Here are 13 crystals of space group P-6m2 that contain bromine. We want one whose maximum zone-centre phonon frequency without LO shift comes to 178 cm⁻¹, within 7 cm⁻¹. Candidates are calculated one after another with PBEsol in VASP 6.6.1.

The following table shows the mean nearest-neighbour distance of each candidate. These values come from earlier calculations.

```
candidate   mean nearest-neighbour distance (Å)
Na3BrCl2                                   2.84
RbGe2AsBr2                                 2.96
Ca2AsBr                                    2.90
RbSr2AsBr2                                 3.21
K3Br2Cl                                    3.22
CaCdAsBr                                   2.76
KHfPBr2                                    2.71
KSnPBr2                                    2.78
Ti2BrN                                     2.29
KTiPBr2                                    2.62
Zn2PBr                                     2.48
K3IBr2                                     3.34
Tl3IBr2                                    3.31
```

Past calculations on crystals of space group P-6m2 that contain bromine point to a trend. A larger mean nearest-neighbour distance mostly comes with a lower maximum zone-centre phonon frequency without LO shift. This guides the choice of candidates.

We start with Zn2PBr. The calculation gives 193 cm⁻¹. That is too high, so the next candidate should have a larger mean nearest-neighbour distance. The choice is KTiPBr2, whose mean nearest-neighbour distance is 2.62 Å. It gives 330 cm⁻¹. With KTiPBr2, the value went the wrong way. The mean nearest-neighbour distance clearly does not tell the whole story. We continue. As the result is too high, the search moves to a larger mean nearest-neighbour distance and takes RbSr2AsBr2 (3.21 Å), which comes out at 179 cm⁻¹. That result is close enough to the target of 178 cm⁻¹. The search ends with this crystal.